We screen 11 crystals of the Cu3Au type that contain silver for a density of 8.951 g/cm³, with a tolerance of 0.200 g/cm³. Each calculation uses SevenNet-0 in SevenNet 0.13.0 and treats a single candidate.

For guidance, the known mean atomic mass of each candidate appears below.

| candidate | mean atomic mass (u) |
|---|---|
| NbAg3 | 104.13 |
| InAg3 | 109.61 |
| MgAg3 | 86.98 |
| Ag3Pt | 129.67 |
| Ag3W | 126.86 |
| NiAg3 | 95.58 |
| TaAg3 | 126.14 |
| TiAg3 | 92.87 |
| AgSn3 | 116.00 |
| HfAg3 | 125.53 |
| VAg3 | 93.64 |

In earlier results for crystals of the Cu3Au type that contain silver, a higher mean atomic mass usually accompanies a higher density. Candidates are chosen with this in mind.

The search begins with TiAg3. Its density is 8.738 g/cm³.

Since the value is below the target, we try VAg3, with a higher mean atomic mass of 93.64 u. This gives 9.018 g/cm³.

This crystal is therefore the one sought, and the search ends.